The minimum direct gap of Al2AsP (R3m) as a function of biaxial strain in the (0001) plane

We searched for the biaxial strain in the (0001) plane that brought the minimum direct gap of Al2AsP (R3m) to 1.972 eV, to within 0.040 eV, using LDA calculations in CP2K 2026.2. Only a fixed set of settings was available for the simulations: 0, +1.5, +3 and +4.5 %.

At 0 %, the starting point, the result was 2.219 eV. Since the first run, at one end of the settings, had landed too high, the remaining candidates all lay on one side of it. The calculation at +3 % followed and returned 1.633 eV. A linear estimate from the last two runs put the target near +1.3 %, so the run was made at +1.5 %, the closest setting available. It gave 1.979 eV. The value was within the tolerance of the target, which ended the search after three runs.